At which strain along [100] under uniaxial stress does the mean nearest-neighbour distance of Zr2HfTiO8 (I-42m) reach 1.9748 Å, within 0.0009 Å? Calculations with r2SCAN in VASP 6.6.1 answer this. Calculations can be done at -3, -1.5, 0, +1.5 and +3 % and at no other setting.

The first value, obtained at 0 %, is 1.9827 Å. It is known that stretching a crystal usually moves its atoms apart. With the current value too high, the search continues at -3 %, which yields 1.9681 Å. A linear estimate from the last two runs puts the target at about -1.6 %. The nearest available setting, -1.5 %, gives 1.9753 Å. The result lies close enough to 1.9748 Å, so the search stops after three runs.

The table below lists every run described above, in the order in which it was made.

| strain (%) | mean nearest-neighbour distance (Å) |
|---|---|
| 0 | 1.9827 |
| -3 | 1.9681 |
| -1.5 | 1.9753 |